For GaS (P6_3/mmc), the task is to find the biaxial strain in the (0001) plane at which the minimum direct gap comes to 1.5 eV, give or take 0.1 eV. The runs were done with PBE+D3 in GPAW. Keep in mind that we can only run the calculations at 0, +1.5, +3 and +4.5 %, so the answer has to be one of those settings.

I started at +4.5 %, which gives 0.5 eV. Starting at an extreme setting has a useful consequence here: the value was too low, so every remaining candidate lies on the same side. The next run used +3 % and returned 0.8 eV. A straight line through the last two runs reaches the target at about -0.5 %. The nearest setting available is 0 %, which gives 1.5 eV. This result is within the tolerance, which ends the search.